At which strain along [100] under uniaxial stress does the band gap of AlGa2N3 (Immm) reach 1.229 eV, within 0.007 eV? This is answered with WC calculations in FLEUR MaX-R8.1. The crystal structures had been relaxed with PBEsol before these calculations. Calculations can be carried out only at the following settings: -3, -2, -1 and 0 %.

At −2 %, the first run gives 1.182 eV. This is too low, and one run does not show which way to go, so a second run is made at 0 %. It gives 1.272 eV. A straight line through the last two runs reaches the target at about −1.0 %. The nearest available setting is −1 %, which gives 1.229 eV. With 1.229 eV, the run at −1 % meets the target. In total, three runs were made.